### Screening crystals that contain silicon by maximum zone-centre phonon frequency without LO shift

For 11 crystals that contain silicon, Tersoff calculations in LAMMPS 22 Jul 2025 determine the maximum zone-centre phonon frequency without LO shift one crystal at a time until one matches 426.5 cm⁻¹ within 4.0 cm⁻¹. Earlier calculations supply these values of the volume per atom for the candidates:

```
candidate  structure  volume per atom (Å³)
SiGe             R3m                21.274
Si5Ge3          Cmm2                20.955
Si3Ge           C2/m                20.638
SiGe11            Cm                22.393
SiO2        P4_12_12                15.307
Si9Ge5            Cm                20.910
SiGe3           C2/m                21.935
SiGe2           C2/m                21.711
Si7Ge          P-4m2                20.335
Si3Ge           Imm2                20.641
SiGe7           P3m1                22.278
```

The search draws on a trend from earlier results: crystals that contain silicon with a larger volume per atom mostly have a lower maximum zone-centre phonon frequency without LO shift.

We start with Si5Ge3, whose maximum zone-centre phonon frequency without LO shift comes out as 515.0 cm⁻¹.

The result exceeds the target. We pick SiGe2, with a larger volume per atom of 21.711 Å³, and obtain 497.9 cm⁻¹.

Too high, so we choose SiGe7, whose volume per atom is larger at 22.278 Å³. Its result is 424.3 cm⁻¹.

That matches the target of 426.5 cm⁻¹ within the tolerance, and the search ends after three runs.